Task: find the share of Se replaced by S at which ZnSe (wurtzite) has a band gap of 1.706 eV (tolerance 0.040 eV). Calculations are run with PBEsol in VASP. Calculations can be carried out at 0, 25, 50, 75 and 100 % and at no other settings.

Starting at 50 %, a value of 1.591 eV is found.

The value is below the target. A second run at 0 % is made to find the direction and gives 1.274 eV.

The last two runs, joined by a straight line, put the target near 68 %. At 75 %, the nearest available setting, 1.777 eV is obtained.

The target of 1.706 eV is bracketed by the results for 50 % and 75 %, and these settings are neighbours, but both results are outside the tolerance. The search therefore ends without a setting. The closest result is 1.777 eV, obtained with 75 %. A straight line between the two results gives about 65 %.